This search looks for the pressure at which CsPbI2Br (P4/mmm) reaches a density of 5.11 g/cm³, within 0.04 g/cm³. I ran the calculations with PET-MAD-S 1.6 in UPET 0.3.1. My runs are restricted to a fixed set of settings, namely 0, 1, 2 and 4 GPa.

At 0 GPa, the first result was 4.68 g/cm³. The last value was too low. Because pressure raises the density, I chose 2 GPa for the next run, and it gave 5.14 g/cm³. The result lies within the tolerance of the target, so no further runs are needed.